Finding a crystal with a target density of states near the Fermi level among crystals of space group P6/mmm

Among 8 crystals of space group P6/mmm, we want one with a density of states near the Fermi level of 0.102 states/eV per atom, give or take 0.005 states/eV per atom. The calculations use HISS in the unnamed plane-wave code and treat one candidate per run. All structures were first relaxed with r2SCAN and then used as they were.

The following table gives the known mean atomic mass of each candidate.

| candidate | mean atomic mass (u) |
|---|---|
| In2Ni3Au | 100.45 |
| Ni3Sn2Sb | 89.21 |
| In2Ni3Ag | 85.60 |
| Ni3AuSn2 | 101.74 |
| Ni3CuSn2 | 79.51 |
| In2Ni3Sn | 87.40 |
| In2Ni3Sb | 87.91 |
| AlB2 | 16.20 |

Among crystals of space group P6/mmm, a higher mean atomic mass has mostly gone with a higher density of states near the Fermi level in earlier results, and the search uses this to choose the next candidate. The first candidate is Ni3CuSn2, and its density of states near the Fermi level comes out as 0.301 states/eV per atom. The target lies below this result, so the search continues with AlB2, which has a lower mean atomic mass of 16.20 u. It yields 0.105 states/eV per atom. This crystal therefore meets the target of 0.102 states/eV per atom, and the search is complete after two runs.